Among 9 crystals of three elements, we look for one whose elastic constant C11 equals 363 GPa within 9 GPa. MACE 0.3.16 calculates the elastic constant C11 at the MACE-MPA-0 level for one candidate at a time.

The table below lists the volume per atom of each candidate from earlier calculations.

<table>
<tr><th>candidate</th><th>structure</th><th>volume per atom (Å³)</th></tr>
<tr><td>La2InCu</td><td>P4/mmm</td><td>27.5</td></tr>
<tr><td>Hf2GeO6</td><td>P-3m1</td><td>10.4</td></tr>
<tr><td>AlIn2N3</td><td>I-4m2</td><td>14.0</td></tr>
<tr><td>Ca3ZnO4</td><td>P-6m2</td><td>15.6</td></tr>
<tr><td>Ga2CO</td><td>R3m</td><td>12.6</td></tr>
<tr><td>K3ICl2</td><td>P-6m2</td><td>36.7</td></tr>
<tr><td>AlNiCu2</td><td>R-3m</td><td>12.5</td></tr>
<tr><td>Ga2InC2</td><td>I4/mmm</td><td>13.7</td></tr>
<tr><td>ZrSiS</td><td>P4/nmm</td><td>16.8</td></tr>
</table>

For crystals of three elements, earlier results link a larger volume per atom to a lower elastic constant C11 in most cases, and the search follows this trend. Starting with AlNiCu2, we obtain 219 GPa. The value undershoots, so we select Hf2GeO6, whose volume per atom of 10.4 Å³ is smaller. This gives 363 GPa. This crystal fits the target of 363 GPa, and the search stops here.